## Adjusting share of Cd replaced by Zn to reach a target band gap in CdTe (zinc blende)

For CdTe (zinc blende), the share of Cd replaced by Zn is varied until the band gap comes to 1.249 eV within 0.030 eV, with each run calculated by LDA in PySCF 2.15.1. As input, the calculations used structures previously relaxed with PBEsol. We can run the calculations at 0, 25, 50, 75 and 100 %, and at no other settings.

The search begins at 75 %, which gives 1.011 eV. Since the value is too low and a single run gives no direction, 50 % is tried next, with a result of 0.810 eV. Going the other way instead, the run at 100 % gives 1.264 eV. With this result inside the tolerance, no further runs are needed.